To find the strain along [100] under uniaxial stress at which AlGa6InN8 (Cm) has a volume per atom of 11.622 Å³ (within 0.020 Å³), calculations were run with PBEsol using VASP. The settings covered by the runs are -3, -1.5, 0, +1.5 and +3 %. No other settings can be checked with this data.

The first setting tried is +3 %, and the result is 11.918 Å³. Because stretching a crystal usually gives it more volume, a value that is too high tells us which side to search next. The next setting is 0 %, with a result of 11.727 Å³.

From a straight line through the last two points, the target lies at about -1.6 %. The run at -1.5 %, which is closest to that, gives 11.636 Å³. This is within the tolerance, and the search ends after three runs.

For reference, every run mentioned so far is collected in the following table in the order it was carried out.

```
strain (%)  volume per atom (Å³)
3                         11.918
0                         11.727
-1.5                      11.636
```